Which pressure yields a minimum direct gap of 1.839 eV (within 0.020 eV) for NaSn2BiO6 (P4mm)? We answer with LDA calculations in GPAW. All structures were relaxed with r2SCAN before these calculations. The set of possible settings consists of 0, 1.5, 3 and 4.5 GPa and nothing in between.

We begin with 1.5 GPa. The result is 1.953 eV.

This exceeds the target, and one point cannot tell the direction. A second run at 4.5 GPa gives 2.171 eV.

The last two runs, joined by a straight line, reach the target near -0.1 GPa. The run at 0 GPa, the nearest setting, returns 1.843 eV.

This matches the target 1.839 eV within the tolerance, so no further run is needed. The search uses three runs.